The question is which of 10 crystals of space group R-3m has an elastic constant C33 of 112.36 GPa, within 10.00 GPa. The elastic constant C33 is calculated with GFN1-xTB in tblite 0.8.0, one candidate at a time.

Here is the mean nearest-neighbour distance for each candidate, taken from earlier calculations:

```
candidate,mean nearest-neighbour distance (Å)
BP,1.85
Al2AsP,2.55
Ti4VC5,2.11
Ti5C2N3,2.08
ZnPb3Se4,2.90
CuAg3I4,3.00
GeSn4,2.70
CuAg3Cl4,2.70
Ti4MoC5,2.14
Ti3V2CN4,2.01
```

To pick the next candidate, it helps that earlier results for crystals of space group R-3m show the elastic constant C33 mostly falling as the mean nearest-neighbour distance rises: a larger mean nearest-neighbour distance tends to mean a lower elastic constant C33.

First up is Ti3V2CN4, which gives 360.46 GPa.

That is too high, so a crystal with a larger mean nearest-neighbour distance comes next: CuAg3Cl4, whose mean nearest-neighbour distance is 2.70 Å. It gives 93.15 GPa.

Too low. Moving to a smaller mean nearest-neighbour distance, the next candidate is Al2AsP at 2.55 Å, giving 120.33 GPa.

Close enough: this is the crystal that was wanted.